Search over 12 crystals that contain yttrium for an elastic constant C44 of 72.6 GPa within 3.0 GPa. Method: PBE in the unnamed plane-wave code, one candidate per run. The table lists the formation energy of every candidate, as known from earlier calculations.

```
candidate   structure  formation energy (eV/atom)
Y3ScHg4         Im-3m                       -0.49
Y2ScInN4         R-3m                       -1.21
Y2O3             Ia-3                       -3.58
YPb3       Cu3Au type                       -0.30
Y2ScAlO6           R3                       -3.28
Y2Al8Co        P4/mmm                       -0.46
La2YAl3O9       P-3m1                       -3.23
KYHf2O6         Fm-3m                       -2.98
Y3ZnTlP4        P-43m                       -0.83
YCd4BiO4       P4/mmm                       -1.17
YB6             Pm-3m                       -0.40
Y2Sc6CN         Fm-3m                       -0.32
```

For crystals that contain yttrium, earlier results link a higher formation energy mostly to a lower elastic constant C44. The next candidate is picked accordingly.

The first run, for Y3ScHg4, gives 37.5 GPa. The result is too low. KYHf2O6, with the lower formation energy of -2.98 eV/atom, follows and gives 67.9 GPa. A straight line through the last two results puts the target at a formation energy of about -3.36 eV/atom. Nearest among those left is Y2ScAlO6 (-3.28 eV/atom), which gives 72.1 GPa. So this crystal is the one sought.